Search among crystals that contain vanadium for a target formation energy

The formation energy of 13 crystals that contain vanadium is calculated one candidate at a time, with PBEsol in VASP, until one reaches -1.56 eV/atom within 0.10 eV/atom. Values of the mean nearest-neighbour distance, taken from earlier calculations, are listed for all candidates.

| candidate | structure | mean nearest-neighbour distance (Å) |
|---|---|---|
| VRuN | P4/nmm | 1.9994 |
| Ti2VCN2 | I4mm | 2.0612 |
| LuVO4 | I4_1/a | 1.8223 |
| Ta2VWP4 | P3m1 | 2.4451 |
| Li2VMoO4 | C2/m | 2.0272 |
| VAl3 | I4/mmm | 2.6442 |
| HfV3O8 | Cm | 1.8388 |
| NbVWSe8 | Cm | 2.3228 |
| ZrTiV2N4 | Pmm2 | 2.0655 |
| Ti2TaVSi4 | Pmmm | 2.5374 |
| V2MnFe | P4/mmm | 2.4509 |
| VPb2BiO6 | Pmm2 | 2.0172 |
| ZrTaV2Si4 | Pmmm | 2.5374 |

For crystals that contain vanadium, earlier results link a larger mean nearest-neighbour distance to a higher formation energy in most cases. The choice follows this rule.

For Li2VMoO4, the first candidate, the formation energy is -2.14 eV/atom. The value falls short of the target, so the next candidate has a larger mean nearest-neighbour distance. NbVWSe8, at 2.3228 Å, gives -0.17 eV/atom. Drawing a straight line through the two most recent results points to a mean nearest-neighbour distance of roughly 2.1142 Å. Among the candidates left, ZrTiV2N4 lies closest, at 2.0655 Å, and its calculation returned -1.51 eV/atom. This meets the target within the tolerance, so the search ends here with this crystal.